**A worked search: band gap across crystals of four elements**

In this example we search 14 crystals of four elements for one with a band gap of 2.9 eV, within 0.2 eV. Each candidate's band gap is calculated in turn with HSEsol in the unnamed plane-wave code. Before these calculations, the crystal structures were relaxed with a different method, PBE.

Before we start, here is the mean atomic mass of each candidate, which is known in advance.

| candidate | mean atomic mass (u) |
|---|---|
| CsLiCoF4 (P4/mmm) | 39.3 |
| FeCuPt2F12 (P-1) | 46.1 |
| LuTaP2Cl2 (R-3m) | 81.5 |
| NaZr2HO5 (Cm) | 31.8 |
| Zr2HfGeS8 (Pmm2) | 57.5 |
| Al5Ga4In3As12 (P1) | 69.1 |
| LaYNb2O8 (C2) | 45.1 |
| NaMnAsO4 (Pnma) | 31.0 |
| KLaZr2O6 (Fm-3m) | 45.6 |
| Ca2TaAlO6 (P4/mmm) | 38.4 |
| Sr2TiPbO6 (P4/mmm) | 52.6 |
| Al2Ga2InSb5 (R3m) | 91.7 |
| CaSnB2O6 (R-3) | 27.6 |
| SnPb4Te2Se3 (R3m) | 144.0 |

Among crystals of four elements, a higher mean atomic mass has mostly gone with a smaller band gap in earlier results, and this helps us decide what to try next.

1. The first candidate is NaZr2HO5. Its band gap comes out as 4.3 eV.
2. Since the value is too high, we look for a higher mean atomic mass. Zr2HfGeS8 has 57.5 u, and its result is 0.8 eV.
3. Fitting a straight line to the last two results, we expect the target near a mean atomic mass of 42.1 u. We try CsLiCoF4, the nearest remaining candidate at 39.3 u, and get 0.0 eV.
4. This time the rule of thumb fails: CsLiCoF4 is further from the target than before. So mean atomic mass is not all that counts, and we keep going. We are below the target, so we go to Ca2TaAlO6, whose mean atomic mass is lower at 38.4 u. This gives 3.0 eV.

This is within the tolerance, so this crystal is the one we were looking for.